We want to find, among 12 sheets that contain cadmium, a crystal with an ionisation energy of 5.23 eV, allowing 0.10 eV either way. The ionisation energy is calculated for one candidate after another with PBEsol in Quantum ESPRESSO 7.5. From earlier calculations, we already know the band gap of each candidate. They are listed here.

```
candidate,band gap (eV)
Sc2CdSe4,1.258
CdMoSO6,3.139
CdGeI6,0.411
CdGeCl6,2.688
CdH2O2,2.190
ZnCdF4,3.918
CdGeBr6,1.570
TiCdBr5Cl,1.474
ZnCdCl4,4.105
MnCdBr4,1.603
CdS,0.772
CaCdCl4,4.108
```

Among sheets that contain cadmium, earlier results show that the ionisation energy is mostly higher when the band gap is larger. This guides our choice of candidate.

First up is Sc2CdSe4, for which we obtain 5.43 eV. To bring the value down toward the target, we try CdS, with a smaller band gap of 0.772 eV. The result is 5.21 eV. This lies within the tolerance, so the search ends with this crystal.